In this example we wanted to know at which strain along [1-100] under uniaxial stress the volume per atom of TiSiC2 (P6_3mc) reached 11.779 Å³, within 0.020 Å³. We answered this with PBE calculations in VASP. We restricted ourselves to -4.5, -3, -1.5 and 0 %, because no calculations could be carried out at any other setting.

We began with a run at 0 %, which gave 11.821 Å³. At this point the value was too high. We knew that stretching a crystal usually gives it more volume, so we chose -3 % as the next setting, on the side that this pointed to. It gave 11.664 Å³. A straight line through the last two runs reached the target at about -0.8 %. The nearest setting available was -1.5 %, which gave 11.743 Å³. No available setting gave a value within the tolerance. The target of 11.779 Å³ was between the results for -1.5 % and 0 %, and since these two were neighbours, there was nothing left to test between them. We recorded -1.5 % as the closest, with 11.743 Å³, and noted that a straight line between the two results crossed the target at about -0.8 %.